The formation energy across crystals that contain magnesium: finding a match to a target

Which of 13 crystals that contain magnesium has a formation energy of −2.011 eV/atom, to within 0.100 eV/atom? We calculate the formation energy with PBE in the unnamed plane-wave code, one candidate at a time. For reference, the table below lists the volume per atom of every candidate, taken from earlier calculations.

| candidate | structure | volume per atom (Å³) |
|---|---|---|
| MgCoAu | Amm2 | 15.80 |
| RbMg2AsSe | I-4m2 | 32.94 |
| Li2MgZnAg4 | R-3m | 16.63 |
| MgCd2CuO4 | P3m1 | 14.32 |
| MgSiO3 | R-3 | 9.06 |
| MgCdSn2PbS5 | Amm2 | 23.67 |
| MgGa2Sb2 | R-3m | 26.95 |
| Mg3InB | Pm-3m | 20.07 |
| K2MgFeF6 | C2/m | 14.14 |
| MgZnCd2S4 | Amm2 | 24.91 |
| MgZn3Sn2O8 | Pm | 11.99 |
| Mg3As2P4 | P-43m | 22.91 |
| Mg4Zn2CdO7 | C2/m | 10.43 |

Earlier results for crystals that contain magnesium show that those with a larger volume per atom mostly have a higher formation energy. This guides the choice of the next candidate. The first candidate is Mg3InB, with a formation energy of 0.161 eV/atom. The value exceeds the target, so we turn to a crystal with a smaller volume per atom. For MgSiO3, at 9.06 Å³, the result is −2.684 eV/atom. A linear estimate based on the last two results suggests a volume per atom of about 11.66 Å³. We therefore calculate MgZn3Sn2O8, whose volume per atom of 11.99 Å³ is the nearest remaining, and find −1.648 eV/atom. A straight line through the last two results puts the target at a volume per atom of about 10.96 Å³. Of the candidates left, Mg4Zn2CdO7 comes nearest (10.43 Å³), and it gives −2.001 eV/atom. That matches −2.011 eV/atom within the tolerance, so this crystal is the one sought, found after four runs.